The aim is to find the biaxial strain in the plane normal to [001] for which BP (P4_2/mnm) has a volume per atom of 12.11 Å³, to within 0.04 Å³. Calculations with PBEsol, carried out in the unnamed plane-wave code, serve this purpose. For this purpose, computations are limited to the values -3.82, -3.3, -1.68, -0.51 and 0 %.

An initial calculation at 0 % yields 12.19 Å³. The result so far is too high. The relation that stretching a crystal usually gives it more volume determines the side on which the search continues, and the calculation at -0.51 % yields 12.08 Å³. With this result the target of 12.11 Å³ is met within the tolerance, and the search is complete.